This entry tracks the search for the thickness of a film with (110) faces that brings the electron affinity of NaCl (rock salt) to 1.96 eV, within 0.01 eV, using PBE+D4 calculations in CP2K. These calculations start from structures that were relaxed with PBEsol beforehand. We only have calculations at 4, 9.9, 15.8 and 21.8 Å, so those are the settings to choose from.

At 15.8 Å, the first result is 1.93 eV.

That is too low, and one run doesn't show which way to go, so a second run follows at 21.8 Å. It gives 1.90 eV.

This step took the value further from the target, so the next run is at 4 Å, on the opposite side. The result is 2.09 eV.

The target lies between the results at 4 Å and 15.8 Å, so the next run is at 9.9 Å, in between. It gives 1.96 eV.

This lands within the tolerance around the target of 1.96 eV, so no further runs are needed.